**Screening crystals that contain selenium by density**

The question here is which of 9 crystals that contain selenium has a density of 3.4 g/cm³, within 0.1 g/cm³. The density is calculated one candidate at a time with PBE in VASP. The mean atomic mass of each candidate is already known and is listed in the table below.

```
candidate              mean atomic mass (u)
GeSe5 (P4)                             77.9
Cd3SeS2 (P3m1)                         80.1
Si4Se (P-6m2)                          38.3
GaInSe (Cmmm)                          87.8
Hf2Pd2Se2Br2O3 (P6mm)                  85.1
Nb2SnSe (Amm2)                         95.9
CaSn3Se4 (Pm-3m)                       89.0
Sn15Se17 (Cm)                          97.6
Ge2SnSe3 (I4/mmm)                      83.5
```

Earlier results for crystals that contain selenium show that those with a higher mean atomic mass mostly also have a higher density. This was used to guide the choice of candidates.

The first calculation is for Nb2SnSe and gives 7.9 g/cm³. This is too high, so the next candidate has a lower mean atomic mass: Si4Se, with 38.3 u. It gives 3.0 g/cm³. The value is too low. The next choice is therefore Cd3SeS2, which has a higher mean atomic mass of 80.1 u, and its result is 4.8 g/cm³. Since the result is above the target, a crystal with a lower mean atomic mass is chosen next. This is GeSe5, whose mean atomic mass is 77.9 u, and it gives 3.4 g/cm³. With this value inside the tolerance, this crystal is the one that was looked for.